Of 12 crystals that contain carbon, we looked for one with an effective hole mass of 0.613 mₑ to within 0.020 mₑ, calculating the effective hole mass with HSE06 in the unnamed plane-wave code for one candidate at a time. The table below lists the band gap of each candidate from earlier calculations.

| candidate | structure | band gap (eV) |
|---|---|---|
| CuCSN | R3m | 3.53 |
| CuSeCN | R3m | 3.08 |
| YGaCO | P6_3mc | 2.49 |
| MgSn3C4N8 | R-3m | 1.37 |
| YInCO | P6_3mc | 1.99 |
| Mg3ZnC4N8 | R-3m | 3.91 |
| YScCO | P6_3mc | 2.16 |
| GeC | zinc blende | 2.38 |
| Cu4SeC4S3N4 | R3m | 3.40 |
| Mg2C | antifluorite | 1.40 |
| MgBe7C4 | P-43m | 1.72 |
| Cu2SeC2SN2 | Pm | 3.27 |

The choice was guided by earlier results for crystals that contain carbon: a larger band gap mostly went with a larger effective hole mass.

The search began with GeC, at 0.330 mₑ. The value fell short of the target, so we moved to a larger band gap and took Cu4SeC4S3N4 (3.40 eV), which gave 0.645 mₑ. From a straight line through the two latest results, the target lay near a band gap of 3.30 eV. We took Cu2SeC2SN2, at 3.27 eV, and obtained 0.606 mₑ. With this result the crystal was identified, and the search was complete.